Goal of this workflow: a minimum direct gap of 1.880 eV (within 0.006 eV) for Y2MgTe4 (P-6m2), reached by adjusting the biaxial strain in the (0001) plane. Each run is an HSE06@PBE calculation in GPAW. Structure relaxation was done in an earlier step, using PBE. The set of settings that can be run is fixed to -1, 0, +1 and +2 %.

The first run, at 0 %, gives 1.906 eV. This is too high. To find out which way the value moves, we make a second run at +1 % and get 1.946 eV.

Drawing a straight line through the last two points puts the target near -0.6 %. We run at -1 %, the closest setting we can use, and get 1.878 eV. This is within the tolerance of the target, so the search stops here.